The target is a minimum direct gap of 2.3 eV, with a tolerance of 0.2 eV. There are 10 crystals of four elements to choose from. Each minimum direct gap comes from an r2SCAN calculation in VASP. The structures used here come from an earlier relaxation with PBEsol.

The table below gives the known mean atomic mass of every candidate.

| candidate | structure | mean atomic mass (u) |
|---|---|---|
| InSbTe2S | Pm | 104.77 |
| Al4As2PN | P-42m | 37.84 |
| Mg3CdTe3Se | Pmm2 | 80.89 |
| Al5InAg6O12 | P-31m | 45.37 |
| LaH3C3O6 | R3m | 21.07 |
| TlBiTeSe | R3m | 154.98 |
| Sr2SeSO6 | Pm | 38.23 |
| Al6GaSb2As5 | R3m | 60.70 |
| RbKPb2I6 | P4/mmm | 130.04 |
| Al2GaInN4 | I-42m | 36.82 |

Candidates are chosen with one trend in mind. In earlier results for crystals of four elements, those with a higher mean atomic mass mostly show a smaller minimum direct gap. Candidate one is Sr2SeSO6. Its calculated minimum direct gap is 4.2 eV. The result is above the target. The next candidate should have a higher mean atomic mass. That is InSbTe2S, at 104.77 u, which gives 0.7 eV. By a straight line through the last two results, the target lies near a mean atomic mass of 74.35 u. The next candidate is Mg3CdTe3Se, with 80.89 u. It gives 2.3 eV. This crystal is the one that was searched for.